**Determination of the pressure at which ZnHgS2 (R3m) attains a specified density**

The pressure at which the density of ZnHgS2 (R3m) reaches 5.840 g/cm³, within 0.030 g/cm³, is sought. It is determined by calculations with PBE in VASP. Runs are limited to the following settings: 0, 2, 4 and 6 GPa.

At 2 GPa, a value of 6.044 g/cm³ is obtained. A value that is too high has been obtained up to this point. Given that pressure raises the density, the next run is made at 0 GPa. The result is 5.852 g/cm³. The tolerance is met, and no further runs are needed. In all, two runs were made.